The volume per atom of WMoN2 (P3m1) should come to 10.344 Å³, within 0.030 Å³. Calculations in SevenNet 0.13.0 with SevenNet-0 show at which biaxial strain in the (0001) plane this happens. Runs are possible only at -2, -1, 0, +1 and +2 %.

At +2 %, the first result is 10.598 Å³. The value so far is too high. Since stretching a crystal usually gives it more volume, the next run uses +1 %. It gives 10.470 Å³. A straight line through the last two results puts the target at roughly 0.0 %. At 0 %, the nearest setting available, the value is 10.332 Å³. The value falls within the tolerance. No further run is needed.